Among 11 crystals of space group P2_1/c, one is sought whose minimum direct gap lies within 0.09 eV of 4.14 eV. The minimum direct gap is obtained candidate by candidate from HSE06+D3 calculations in VASP. For each candidate, the mean nearest-neighbour distance has already been calculated. The values are as follows.

| candidate | mean nearest-neighbour distance (Å) |
|---|---|
| TeH4CN2 | 1.1883 |
| H4C5 | 1.1199 |
| C5Cl4 | 1.5285 |
| H2C4NO | 1.2173 |
| H3CF | 1.1509 |
| H3C4S | 1.1952 |
| AuCl3 | 2.2673 |
| H3SeC4 | 1.2140 |
| GeS2 | 2.2145 |
| SiTe2 | 2.5067 |
| H4SeCN2 | 1.1605 |

Earlier results for crystals of space group P2_1/c show that those with a larger mean nearest-neighbour distance mostly have a smaller minimum direct gap. This guides the choice of candidate.

AuCl3 is taken first. Its minimum direct gap is 2.71 eV.

The value lies below the target, so C5Cl4, whose mean nearest-neighbour distance of 1.5285 Å is smaller, is calculated next, giving 3.08 eV.

With the result below the target, H2C4NO follows, having a mean nearest-neighbour distance of 1.2173 Å, which is smaller. Its result is 4.16 eV.

This crystal meets the target within the tolerance and is the one sought, found after three runs.